## Finding the biaxial strain in its plane that gives GeSnBi4Te8 (single layer) the wanted band gap

Using CP2K 2026.2 with PBE, I searched for the biaxial strain in its plane at which the band gap of GeSnBi4Te8 (single layer) comes to 0.675 eV, within 0.010 eV. The runs are limited to the following settings: 0, +1.2, +2.4 and +3.6 %.

The first calculation, at +2.4 %, gives 0.526 eV. The value is below the target, but one run says nothing about the slope. A second run at +3.6 % gives 0.466 eV. A straight line through the last two runs reaches the target at about -0.6 %. The nearest available setting is 0 %, which gives 0.672 eV. So 0 % it is, with 0.672 eV, close enough to 0.675 eV. That took three runs.